We calculate the density of states near the Fermi level of 11 crystals that contain molybdenum one by one with HSE06 in VASP 6.6.1 until one reaches 0.75 states/eV per atom within 0.01 states/eV per atom. Before these calculations, the crystal structures are relaxed with r2SCAN.

We start from the known mean atomic mass of the candidates, listed below.

| candidate | structure | mean atomic mass (u) |
|---|---|---|
| MoSe2 | rutile | 85 |
| TiMoC2 | R-3m | 42 |
| AlMo | Cmmm | 61 |
| Mo3B2 | P4/mbm | 62 |
| VMo | CsCl type | 73 |
| MoN | NiAs type | 55 |
| RuMo | CsCl type | 99 |
| TiMoN2 | R-3m | 43 |
| MoS2 | rutile | 53 |
| NbMo | Cmmm | 94 |
| MoP | WC type | 63 |

Earlier results establish a rule that holds for crystals that contain molybdenum: the mean atomic mass and the density of states near the Fermi level mostly rise together. This rule steers the search.

The first candidate is MoSe2, and its density of states near the Fermi level comes out as 0.47 states/eV per atom. This is too low, so we turn to a crystal with a higher mean atomic mass: RuMo, with 99 u, which gives 0.75 states/eV per atom. This crystal meets the target of 0.75 states/eV per atom, and the search stops.